# Locating the biaxial strain in the (0001) plane at which ZnHgS2 (R3m) reached the desired mean nearest-neighbour distance

Calculations with Stillinger-Weber in LAMMPS were made to find at which biaxial strain in the (0001) plane the mean nearest-neighbour distance of ZnHgS2 (R3m) would come to 2.3930 Å, with a tolerance of 0.0010 Å. Only the settings 0, +1, +2 and +3 % were open to calculation.

The search began at 0 %, where the value came out at 2.3873 Å.

Because stretching a crystal usually moves its atoms apart, and the value up to this point was too low, +1 % was taken as the next setting. It yielded 2.3929 Å.

With 2.3929 Å at +1 %, the target was met, and no further runs were needed. The search had taken two runs.